**Finding the biaxial strain in the (010) plane that gives Sr2ZrO4 (Pbam) a target mean nearest-neighbour distance**

This workflow looks for the biaxial strain in the (010) plane that brings the mean nearest-neighbour distance of Sr2ZrO4 (Pbam) to 2.2211 Å, with a tolerance of 0.0004 Å. The calculations use rigid-ion Morse in LAMMPS 22 Jul 2025. Calculations are possible at -1, -0.5, 0, +0.5 and +1 %. Settings in between these values are not covered.

A first run is made at 0 %. It gives 2.2230 Å.

The current result is too high. Since stretching a crystal usually moves its atoms apart, the next setting is chosen on the side that corrects this, which is −0.5 %. It gives 2.2213 Å. That is close enough to the target of 2.2211 Å, and the search stops after two runs.